Among 14 films that contain tin, one was sought whose work function came to 4.90 eV, to within 0.04 eV. The candidates were calculated one by one with PBEsol, using VASP.

The mean nearest-neighbour distance of each candidate was known from earlier calculations and is listed in the following table.

<table>
<tr><th>candidate</th><th>crystal structure</th><th>film</th><th>mean nearest-neighbour distance (Å)</th></tr>
<tr><td>CoCuSn2(11-20)</td><td>P-3m1</td><td>7.9 Å</td><td>2.519</td></tr>
<tr><td>IrSn4(001)</td><td>Ccce</td><td>9.5 Å</td><td>2.643</td></tr>
<tr><td>Ti2HgSn(110)</td><td>Pmmm</td><td>9.7 Å</td><td>2.863</td></tr>
<tr><td>Al3Sn(100)</td><td>I4/mmm</td><td>4.3 Å</td><td>2.875</td></tr>
<tr><td>PdPtSnSb(11-20)</td><td>P3m1</td><td>6.2 Å</td><td>2.632</td></tr>
<tr><td>Si4SnC(100)</td><td>Imm2</td><td>5.4 Å</td><td>2.138</td></tr>
<tr><td>Si3Sn2C(010)</td><td>Imm2</td><td>11.8 Å</td><td>2.228</td></tr>
<tr><td>PtSnS(001)</td><td>P2_13</td><td>12.2 Å</td><td>2.440</td></tr>
<tr><td>Sr2SnBiP2(100)</td><td>–</td><td>9 Å, Bi at the surface</td><td>2.650</td></tr>
<tr><td>Mg3Sn(111)</td><td>Cu3Au type</td><td>7.7 Å</td><td>3.119</td></tr>
<tr><td>GeSn2N4(010)</td><td>P2_1/m</td><td>5.0 Å</td><td>1.901</td></tr>
<tr><td>GeSnSb2(110)</td><td>I-42d</td><td>11.5 Å</td><td>2.823</td></tr>
<tr><td>Si2Sn(110)</td><td>I4/mmm</td><td>9.4 Å</td><td>2.639</td></tr>
<tr><td>CdAuSn8(010)</td><td>C222</td><td>11.8 Å</td><td>2.845</td></tr>
</table>

For films that contain tin, earlier work had found that the work function tended to be smaller when the mean nearest-neighbour distance was larger. This served as a guide in choosing candidates.

The search began with PdPtSnSb(11-20), which gave 4.51 eV. The value lay below the target. The next candidate therefore had a smaller mean nearest-neighbour distance: PtSnS(001), with 2.440 Å, which gave 4.55 eV. Since the result was too low, the search moved to Si3Sn2C(010), a crystal with a smaller mean nearest-neighbour distance of 2.228 Å. Its value was 4.38 eV. For Si3Sn2C(010), the value moved away from the target rather than toward it. This showed that the mean nearest-neighbour distance did not decide everything, and the search was continued. As the value was below the target, GeSn2N4(010) was calculated next, having a smaller mean nearest-neighbour distance, 1.901 Å. It gave 5.73 eV. By a linear estimate through the last two results, the target lay at a mean nearest-neighbour distance of about 2.102 Å. Of those not yet calculated, Si4SnC(100), at 2.138 Å, came closest. It gave 4.92 eV. It was thus the crystal that had been looked for, with a result matching the target of 4.90 eV.